**Finding the share of Cl replaced by H that gives KCl (rock salt) a chosen Poisson's ratio**

We want the share of Cl replaced by H that brings the Poisson's ratio of KCl (rock salt) to 0.253, to within 0.004. Calculations with PBEsol in VASP are used to find it. Calculations are available only at the following settings: 0, 25, 50, 75 and 100 %.

Our first setting is 75 %. The result is 0.233. This is below the target, and one run does not show which way to go, so a second run is made at 100 %. It gives 0.199.

From a straight line through the last two points, the target should lie near 60 %. The nearest setting we can use is 50 %, and it gives 0.251. With that, the target is reached within the tolerance and the workflow stops.